The question for ZnS (zinc blende) is which thickness of a film with (110) faces gives a surface energy of 0.422 J/m² within 0.005 J/m². Runs with PBEsol in VASP settle it. The available runs cover 3.8, 7.6, 11.4 and 15.1 Å and no other settings.

We start at 7.6 Å and obtain 0.516 J/m². The first value is too high, and one point gives no direction. The run at 15.1 Å returns 0.525 J/m². The last step went the wrong way, so the next run is at 3.8 Å, on the other side. It gives 0.425 J/m². This is within the tolerance, so the search stops here.